This search covers 11 crystals of space group Cmm2, and the aim is a minimum direct gap of 4.34 eV within 0.10 eV. Candidates are calculated one by one with HSE06@PBE in GPAW. The crystal structures had been relaxed with PBEsol before these calculations.

Known in advance, the mean atomic mass of the candidates is shown below.

| candidate | mean atomic mass (u) |
|---|---|
| Ga3In5N8 | 55.96 |
| SiGeSn2O8 | 38.84 |
| Zr2GeSnO8 | 41.81 |
| In5B3N8 | 44.91 |
| HfSi2GeO8 | 36.27 |
| Ca2MgZnI2N2 | 56.46 |
| Ca2MgHgI2N2 | 73.36 |
| Al3GaSb2As2 | 68.00 |
| Ca2MgCdI2N2 | 62.34 |
| Si2GeSnO8 | 31.29 |
| MgCd3Se2S2 | 72.95 |

For crystals of space group Cmm2, earlier results point to a link: a higher mean atomic mass usually comes with a smaller minimum direct gap. The search uses this as a guide.

The search opens with Ca2MgHgI2N2, which gives 1.91 eV. Too low. Next comes In5B3N8, whose mean atomic mass is lower, at 44.91 u, and its result is 1.38 eV. This does not follow the rule of thumb: In5B3N8 lies further from the target than before, so more than the mean atomic mass is involved. The search continues. Since the result is below the target, the next candidate has a lower mean atomic mass. The choice is Si2GeSnO8 (31.29 u), which gives 4.38 eV. That value lies close enough to 4.34 eV, and this crystal ends the search after three runs.